Target: an elastic constant C11 of 256.90 GPa ± 20.00 GPa, sought among 13 crystals that contain tantalum. Each candidate is a separate PET-OMat-S calculation in UPET. The table below lists the formation energy of each candidate, taken from earlier calculations.

```
candidate,structure,formation energy (eV/atom)
TiTaVC3,P3m1,-0.676
LiTaNCl,P-6m2,-0.787
Ta2NbVSi2,P3m1,0.026
TaRu6W,P4/mmm,-0.105
TiTaNb2,P4mm,0.049
TiTaNb2C2,P3m1,-0.571
TiTaN2,P-6,-1.351
TaNb2N3,P-6m2,-1.165
Ta4MoC5,R-3m,-0.484
Ta6V7,R-3m,-0.082
Ta2NbC3,I4/mmm,-0.603
TaWSe8,P422,-0.344
Sc3Ta3Cd2,P-4m2,0.150
```

The choice was guided by earlier results for crystals that contain tantalum: where the formation energy is higher, the elastic constant C11 is mostly lower. Starting with TiTaVC3, the calculated elastic constant C11 is 517.35 GPa. The value is above the target, so Ta2NbVSi2 is chosen for its higher formation energy of 0.026 eV/atom. Its result is 217.53 GPa. Taking the last two results as points on a straight line places the target at a formation energy near -0.066 eV/atom. With -0.082 eV/atom, Ta6V7 is the nearest remaining candidate. It gives 246.23 GPa. That matches 256.90 GPa closely enough, so the search stops after three runs.